Which of the 9 crystals of three elements has a minimum direct gap of 1.40 eV, give or take 0.10 eV? I checked one candidate at a time with PBE+D3 calculations in CP2K.

The mean atomic mass was already known for every candidate, as listed below.

| candidate | mean atomic mass (u) |
|---|---|
| B2PN (P-4m2) | 16.65 |
| GaAgSe2 (I-42d) | 83.88 |
| In2Pb2O5 (Ima2) | 80.45 |
| HgPbTe2 (R3m) | 165.75 |
| SiPbC2 (P6_3mc) | 64.83 |
| SiCO4 (P2_1) | 17.35 |
| LiNO3 (R-3c) | 13.79 |
| GaAl3As4 (I-42m) | 56.29 |
| Cd2SeS (R3m) | 83.96 |

To choose, I relied on what earlier results show for crystals of three elements: where the mean atomic mass is higher, the minimum direct gap is mostly smaller.

The first candidate was GaAgSe2, and its minimum direct gap came out as 0.28 eV. To bring the value up, I chose GaAl3As4, with a lower mean atomic mass of 56.29 u, and it gave 1.44 eV. This one fits, and the search ended after two runs.